The task is to find a biaxial strain in the (0001) plane for Bi6TeSe5 (P3m1). At that biaxial strain in the (0001) plane, the density should be 8.30 g/cm³, within 0.01 g/cm³. Calculations with PBE+D3(BJ) in VASP 6.6.1 answer this. The settings at which a calculation may be performed are restricted to -1.5, -1, -0.5 and 0 %.

At 0 %, the first run yields 8.24 g/cm³. So far the result was too low. It is known that stretching a crystal usually lowers its density. That pointed to -0.5 % as the next setting. The run gave 8.28 g/cm³. The last step went the right way but not far enough. So the next run is further on, at -1 %. It gives 8.31 g/cm³. The target is 8.30 g/cm³, and this is within the tolerance. We stop here. The runs can be interpolated. They place the exact value of 8.30 g/cm³ near -0.833 %.